To find which of 9 crystals that contain aluminium reaches a mean nearest-neighbour distance of 2.5684 Å to within 0.0100 Å, candidates were calculated in turn using PBE as implemented in the unnamed code.

Each candidate's mean atomic mass, which is known in advance, appears in the following table.

| candidate | mean atomic mass (u) |
|---|---|
| Al2Ir (P4/mmm) | 82.06 |
| Al2Ga2AsP3 (Amm2) | 45.16 |
| AlGa4InN6 (Cm) | 42.06 |
| Al2NiCu (Cm) | 44.05 |
| AlCu3 (P-3m1) | 54.41 |
| KHf2AlO6 (Fm-3m) | 51.91 |
| Al3Ga3As4P2 (Cm) | 54.31 |
| Al4In4SbAs3P4 (R3m) | 64.85 |
| Al2CuAgSe4 (I-4) | 67.66 |

For crystals that contain aluminium, earlier calculations indicate that the mean nearest-neighbour distance is mostly larger where the mean atomic mass is higher. The search made use of this.

For Al3Ga3As4P2, the first crystal calculated, the mean nearest-neighbour distance is 2.4185 Å. The result lies below the target, and the search moves to a higher mean atomic mass. For Al4In4SbAs3P4 (64.85 u) the calculation yields 2.4651 Å. The value being too low, the search turns to Al2CuAgSe4, which has a higher mean atomic mass (67.66 u). Its calculated value is 2.4584 Å. With Al2CuAgSe4, the result moved away from the target despite the rule of thumb, a sign that the mean atomic mass does not account for everything. As the value is below the target, Al2Ir is chosen next for its higher mean atomic mass of 82.06 u, and it gives 2.5643 Å. Its result meets the target of 2.5684 Å within the tolerance, which identifies it as the crystal sought.